For ZrSiS (P4/nmm), we look for the thickness of a film with (100) faces at which the work function comes to 4.579 eV, within 0.010 eV. Each run is a calculation with r2SCAN in VASP. Calculations are available only at the following settings: 5.3, 8.9, 12.4 and 16 Å.

We start at 8.9 Å and obtain 4.542 eV. This is too low, and a single run does not show which way to go. So a second run is made at 12.4 Å. It gives 4.577 eV. The search therefore ends after two runs, since the result is within the tolerance.